This study seeks the biaxial strain in the (001) plane that brings the density of Ba2HfTiO6 (P4mm) to 6.81 g/cm³, within 0.02 g/cm³, by means of PET-OMat-S calculations with UPET. The set of settings at which runs were possible comprises -2.4, -1.2, 0, +1.2 and +2.4 % and no others.

We begin at 0 %, which gives 7.01 g/cm³.
The current value is too high. As stretching a crystal usually lowers its density, the appropriate next setting is +1.2 %, for which the calculation returned 6.90 g/cm³.
The straight line through the preceding two runs meets the target at roughly +2.2 %. At the nearest available setting, +2.4 %, the result is 6.80 g/cm³.
This falls within the tolerance, and the search is accordingly concluded.